# Finding a suitable minimum direct gap among crystals that contain zinc

One by one, 9 crystals that contain zinc are calculated with rSCAN in GPAW, with the goal of finding a minimum direct gap of 2.142 eV within 0.070 eV. Structural relaxation had been carried out beforehand with PBE, and these structures were used without change. For every candidate, the mean atomic mass is known in advance and is given in the following table.

| candidate | mean atomic mass (u) |
|---|---|
| MgZnSe2 (P3m1) | 61.91 |
| ZnSe2 (Pa-3) | 74.44 |
| ZnCdSe2 (R3m) | 83.93 |
| Zn2SiGeN4 (P2_1) | 35.94 |
| ZnTe (zinc blende) | 96.49 |
| ZnS (zinc blende) | 48.72 |
| ZnTe (wurtzite) | 96.49 |
| ZnCd3Te2Se2 (Cm) | 101.97 |
| ZnIn4SiN6 (Cm) | 53.07 |

Earlier results for crystals that contain zinc show that those with a higher mean atomic mass mostly have a smaller minimum direct gap. This trend guides the choice among the candidates.

1. A first calculation on ZnTe (wurtzite) yields 1.637 eV.
2. That falls short of the target, which points to a lower mean atomic mass. The next candidate is ZnCdSe2 (83.93 u), and it yields 1.078 eV.
3. The value for ZnCdSe2 went away from the target rather than toward it. Clearly the mean atomic mass is not the whole story, and the search continues. As the value is too low, the next candidate should have a lower mean atomic mass. For ZnS, with 48.72 u, the calculation gives 2.542 eV.
4. A linear estimate from the last two results suggests a mean atomic mass near 58.34 u. The closest remaining candidate is MgZnSe2, with 61.91 u, which yields 2.123 eV.

This crystal is therefore the one being looked for, and the search stops.